## Screening films that contain titanium for a given band gap

Which of these 8 films that contain titanium comes to a band gap of 1.74 eV, within 0.08 eV? Each is calculated in turn with LDA using CP2K. Known from earlier work, the mean nearest-neighbour distance of each candidate is shown below.

| candidate | crystal structure | film | mean nearest-neighbour distance (Å) |
|---|---|---|---|
| TiAg(110) | P4/nmm | 4.1 Å | 2.7041 |
| Ti3Sn3Se2S10(110) | – | 8 Å, Se at the surface | 2.3828 |
| Ti2SeO3(001) | – | 9 Å, Se at the surface | 1.9048 |
| ScTiN2(010) | Pmmn | 4.4 Å | 2.0519 |
| Ti3SO5(001) | – | 14 Å, S at the surface | 1.8635 |
| TiSiO4(100) | Cmmm | 6.2 Å | 1.7401 |
| Ti2SO3(101) | – | 10 Å, S at the surface | 1.8870 |
| TiO2(101) | – | 10 Å, O at the surface | 1.8241 |

Earlier results for films that contain titanium show that those with a larger mean nearest-neighbour distance mostly have a smaller band gap. This guides the choice among the candidates.

We begin with TiSiO4(100). Its band gap comes out as 3.20 eV. Too high. The next candidate should have a larger mean nearest-neighbour distance, so we take ScTiN2(010) (2.0519 Å). Its result is 0.00 eV. The last two results, joined by a straight line, reach the target at a mean nearest-neighbour distance of about 1.8824 Å. Next comes Ti2SO3(101), the closest left at 1.8870 Å, which gives 1.49 eV. Based on a straight line through the last two values, the target lies at a mean nearest-neighbour distance of approximately 1.8593 Å. The closest candidate not yet calculated is Ti3SO5(001), at 1.8635 Å, and its result is 1.74 eV. Its value matches the target of 1.74 eV within the tolerance, so this is the crystal the search looked for.